Screening crystals that contain indium by band gap

Which of these 13 crystals that contain indium reaches a band gap of 0.7 eV? A miss of up to 0.1 eV is allowed. We compute the band gap of one candidate after another, using HSEsol in VASP. The structures were relaxed beforehand with r2SCAN. We start from the mean atomic mass, which is known for all candidates:

```
candidate,mean atomic mass (u)
VInO4 (Cmmm),38.3
Ba2InSbO6 (Fm-3m),60.7
In6AsP5 (Cm),76.6
ZnIn2SnSb4 (I-42m),112.6
GaInSe3 (P6_3/mmc),84.3
In2SnTe4 (I-4m2),122.7
In2BiSe4 (P4/nnc),107.8
Sc5InN6 (P4/mmm),35.3
In2SbP (P-4m2),95.6
Ba2VInO6 (Fm-3m),53.6
YSc2In2N5 (Cmmm),47.8
Zn3AlInO6 (R3m),39.4
In3AsPN (P3m1),77.4
```

Among crystals that contain indium, a higher mean atomic mass mostly goes with a smaller band gap. We use this to choose the next candidate.

We begin with Ba2InSbO6. It gives 2.5 eV. That is too high. So we pick a crystal with a higher mean atomic mass: In2BiSe4, whose mean atomic mass is 107.8 u. It gives 2.2 eV. Too high. The next candidate should have a higher mean atomic mass. We take In2SnTe4 (122.7 u), which gives 0.0 eV. The last two results, joined by a straight line, point to a mean atomic mass of roughly 118.0 u. Next: ZnIn2SnSb4 (112.6 u), result 0.3 eV. The search ends here without a match. The results so far and the rule behind the search suggest that the wanted crystal should have a mean atomic mass between 107.8 u and 112.6 u. None of the untried candidates falls in that range. The closest result was that of ZnIn2SnSb4, at 0.3 eV.